Among 13 films that contain silicon, which has a density of states near the Fermi level of 0.30 states/eV per atom, within 0.03 states/eV per atom? To find out, we calculated the density of states near the Fermi level of one candidate at a time with PBE in VASP.

From earlier calculations, the mean nearest-neighbour distance of each candidate is known. We list these values here.

| candidate | crystal structure | film | mean nearest-neighbour distance (Å) |
|---|---|---|---|
| MnNi2Si(110) | – | 8 Å, Mn at the surface | 2.42 |
| Co2PdRuSi4(100) | – | 9 Å, Pd at the surface | 2.34 |
| NiPdSi2(010) | P2_1/m | 5.1 Å | 2.29 |
| TaSi2(101) | I4/mmm | 9.1 Å | 2.60 |
| SiC(010) | Cm | 7.0 Å | 1.71 |
| Co2NiSiGe(11-20) | P-6m2 | 3.8 Å | 2.30 |
| YSi(100) | Cmcm | 8.6 Å | 2.70 |
| NbSi2(0001) | P6_222 | 4.4 Å | 2.59 |
| NiIrSi2(100) | Pmn2_1 | 3.5 Å | 2.25 |
| Ti2Ni2SiGe(100) | Pmn2_1 | 5.6 Å | 2.40 |
| ZrSi(100) | Pnma | 3.5 Å | 2.57 |
| CoNiSiGe(001) | P2_1 | 9.2 Å | 2.34 |
| Si4SnC(11-20) | – | 7 Å, Sn at the surface | 2.16 |

In earlier results for films that contain silicon, the mean nearest-neighbour distance and the density of states near the Fermi level mostly rise together, so that a larger mean nearest-neighbour distance goes with a higher density of states near the Fermi level. We use this to pick candidates.

A first calculation for Co2NiSiGe(11-20) gives 1.02 states/eV per atom.

This is above the target, so we turned to SiC(010), whose mean nearest-neighbour distance of 1.71 Å is smaller. Its result is 0.19 states/eV per atom.

The value lies below the target. A crystal with a larger mean nearest-neighbour distance is therefore next: NiIrSi2(100), whose mean nearest-neighbour distance is 2.25 Å. It gives 0.72 states/eV per atom.

The value lies above the target. A crystal with a smaller mean nearest-neighbour distance is therefore next: Si4SnC(11-20), whose mean nearest-neighbour distance is 2.16 Å. It gives 0.22 states/eV per atom.

Taken together, the results so far and the rule that guided the search place the wanted crystal at a mean nearest-neighbour distance between 2.16 Å and 2.25 Å. None of the candidates not yet computed falls within this interval, so the search ends here. The closest result was obtained for Si4SnC(11-20), at 0.22 states/eV per atom.